The goal is a volume per atom of 21.94 Å³ for TaNbTe2S2 (P-6m2), within 0.07 Å³. We look for the biaxial strain in the (0001) plane that gives it. The runs use PBE+D3(BJ) in GPAW. There are runs at -3, -1.5, 0, +1.5 and +3 %. Those are the only settings we can use.

At 0 %, the first run gives 21.02 Å³.

The value came out too low. What we know is that stretching a crystal usually gives it more volume. So +1.5 % is the sensible next step. It gives 21.46 Å³.

A linear estimate from the last two points puts the target near +3.1 %. We run at +3 %, the closest available setting. That gives 21.92 Å³.

This meets the target 21.94 Å³ within the tolerance. No more runs are needed.